This report tracks a search: we vary the biaxial strain in the (10-10) plane for AlGa5N6 (P3m1) until its density reaches 5.96 g/cm³ within 0.01 g/cm³, calculating with r2SCAN in the unnamed plane-wave code. At present the workflow accepts just the settings -3.6, -2.4, -1.2 and 0 %.

We start at 0 % and get 5.67 g/cm³. The last run leaves the value too low. It is known that stretching a crystal usually lowers its density. Accordingly, the next run takes -1.2 %, giving 5.77 g/cm³. A linear estimate from the last two runs puts the target near -3.5 %. We run the nearest available setting, -3.6 %, and get 5.96 g/cm³. This is within the tolerance, so the search ends.